At which biaxial strain in the (001) plane does the volume per atom of SiGe4Sn (Imm2) come to 24.31 Å³, within 0.05 Å³? Calculations with SevenNet-l3i5 in SevenNet 0.13.0 answer the question. The data set contains runs at -2, -1, 0, +1 and +2 % only.

At 0 %, the first calculation yields 24.80 Å³.

Because the value is too high and stretching a crystal usually gives it more volume, the search chooses −2 % next. That run returns 24.32 Å³.

This lies within the tolerance, so the search stops.